Among 9 crystals of space group Pm-3m, I looked for one with a bulk modulus of 305 GPa (within 2 GPa), calculating the candidates one after another with PBE in GPAW. The table below lists the mean nearest-neighbour distance for each candidate, taken from earlier calculations.

| candidate | mean nearest-neighbour distance (Å) |
|---|---|
| Li4Br3Cl | 2.71 |
| HfTa3C4 | 2.26 |
| Sc3InC | 2.46 |
| Sc3GaC | 2.42 |
| Sc3AlC | 2.44 |
| Ti3AlGe | 2.53 |
| Mg8SiSn3 | 2.85 |
| Sc3GaGe | 2.72 |
| Sc3TlC | 2.46 |

In earlier results for crystals of space group Pm-3m, those with a larger mean nearest-neighbour distance have mostly had a lower bulk modulus, and this guides the choice here. The first candidate is Sc3AlC, and its bulk modulus comes out at 102 GPa. The value falls short, so the next choice is HfTa3C4, whose mean nearest-neighbour distance of 2.26 Å is smaller. Its result is 306 GPa. This crystal fits the requirement, so no further candidates need to be checked.